We calculate the minimum direct gap of 9 crystals of space group C2/m one by one with rVV10 in the unnamed plane-wave code until one reaches 1.09 eV within 0.05 eV.

Earlier calculations give the mean nearest-neighbour distance for each candidate, as the table lists.

| candidate | mean nearest-neighbour distance (Å) |
|---|---|
| SiP | 2.29 |
| TiGeTe6 | 2.84 |
| BiSe2 | 2.67 |
| H4C9N2O | 1.21 |
| AgSbCl4 | 2.71 |
| WMoTe4 | 2.77 |
| Bi4Sb2Te9 | 3.12 |
| GeSnBi4S8 | 2.78 |
| GeSnSb4S8 | 2.72 |

Among crystals of space group C2/m, a larger mean nearest-neighbour distance mostly goes with a smaller minimum direct gap, according to earlier results. The search uses this to pick candidates.

The search begins with GeSnSb4S8. Its minimum direct gap is 0.39 eV. We are below the target and move to a smaller mean nearest-neighbour distance: SiP, at 2.29 Å, yields 1.08 eV. This is the crystal in question, and the search ends after two runs.